We seek, among 13 films that contain gallium, a crystal with an ionisation energy of 5.55 eV. A deviation of 0.07 eV is accepted. Each candidate is calculated separately with PBEsol, using the unnamed code.

Earlier calculations give the band gap for every candidate. The following table lists them.

| candidate | crystal structure | film | band gap (eV) |
|---|---|---|---|
| AlGaInP3(010) | Imm2 | 4.0 Å | 1.7 |
| AlGa3In2N6(10-10) | P31m | 9.9 Å | 1.2 |
| Ga2SbAs(11-20) | R3m | 8.3 Å | 0.7 |
| GaInP2(11-20) | P3m1 | 10.0 Å | 1.3 |
| ScGa2InN4(11-20) | P3m1 | 5.0 Å | 1.0 |
| YGaO3(001) | C2/m | 18.1 Å | 1.7 |
| AlGa4As4P(010) | Cm | 7.9 Å | 1.0 |
| GaCl2(001) | Pnna | 4.7 Å | 4.0 |
| AlGaIn2As4(010) | Cm | 10.4 Å | 0.8 |
| GaAlAs2(11-20) | R3m | 6.0 Å | 0.2 |
| GaP(110) | zinc blende | 5.8 Å | 0.3 |
| GaIn4P5(11-20) | R3m | 8.2 Å | 1.3 |
| GaIn2P3(11-20) | P3m1 | 10.1 Å | 1.0 |

For films that contain gallium, earlier results indicate that the band gap and the ionisation energy tend to rise together. This informs which candidate to try. The starting candidate is GaCl2(001). The value obtained is 6.90 eV. The result lies above the target. We therefore turn to a crystal with a smaller band gap: AlGaInP3(010), at 1.7 eV. Its value is 5.53 eV. This crystal meets the requirement, and the search ends.